## Searching films with (010) faces that contain selenium for a given ionisation energy

Using PBE0@PBE in GPAW, I calculate the ionisation energy of one candidate at a time until one of 11 films with (010) faces that contain selenium reaches 7.2 eV, within 0.1 eV. All structures come from an earlier relaxation with PBE. From earlier calculations I already know the band gap of each candidate:

| candidate | crystal structure | film | band gap (eV) |
|---|---|---|---|
| Zn2SeS(010) | Pmc2_1 | 13.7 Å | 3.381 |
| Ga2Se3(010) | – | 12 Å, Se at the surface | 2.846 |
| Zn2CdSe3(010) | Imm2 | 12.5 Å | 2.880 |
| Pb5SeS4(010) | C2/m | 4.3 Å | 3.109 |
| LiInSe2(010) | Pna2_1 | 4.3 Å | 3.862 |
| Ga4Se5S(010) | – | 12 Å, S at the surface | 2.856 |
| SnPb2SeS2(010) | Cm | 6.4 Å | 1.746 |
| Ge5Te3SeS(010) | Cm | 4.1 Å | 2.069 |
| AlAgSeS(010) | Cc | 8.3 Å | 3.490 |
| BaSeS(010) | Cc | 4.9 Å | 3.497 |
| Cd4SeS3(010) | Cm | 8.5 Å | 3.290 |

For films with (010) faces that contain selenium, earlier results suggest that the ionisation energy is mostly higher where the band gap is larger. I let this guide the search.

For Cd4SeS3(010), the first crystal I calculate, the result is 7.0 eV. To bring the value up, I go to a crystal with a larger band gap: BaSeS(010) (3.497 eV). It gives 6.3 eV. The result for BaSeS(010) moved away from the target, against the rule of thumb, so the band gap is not all that counts. I carry on with the search. Since the value is too low, I choose a crystal with a larger band gap, namely LiInSe2(010) at 3.862 eV. Its result is 7.2 eV. With this crystal I have found the one with 7.2 eV, after three runs in all.